We look for the biaxial strain in the (110) plane that gives Fe2Co3Ni3 (P4mm) a density of 8.772 g/cm³, within 0.030 g/cm³. Each run is a PBEsol calculation in VASP. Runs were possible at a fixed set of settings only. These were 0, +1.5, +3 and +4.5 %.

The search begins at 0 %, with a result of 9.136 g/cm³. It is known that stretching a crystal usually lowers its density. With the value too high, the search turns to +3 %. The result there is 8.765 g/cm³. That is within the tolerance, and the search ends.